**Finding the share of S replaced by Se at which Li2S (antifluorite) reaches a given density**

At which share of S replaced by Se does the density of Li2S (antifluorite) come to 2.59 g/cm³, to within 0.06 g/cm³? We answer this question with PBE calculations in VASP. Runs may be carried out at 0, 25, 50, 75 and 100 %, and at no other settings.

Starting at 25 %, we obtain 1.97 g/cm³. This is too low. With a single run the direction is not yet known, so a second run is made at 0 %. It gives 1.64 g/cm³. A straight line through the last two runs reaches the target at about 72 %. The nearest available setting is 75 %, which gives 2.57 g/cm³. The result therefore meets the target within the tolerance. In total, three runs were needed.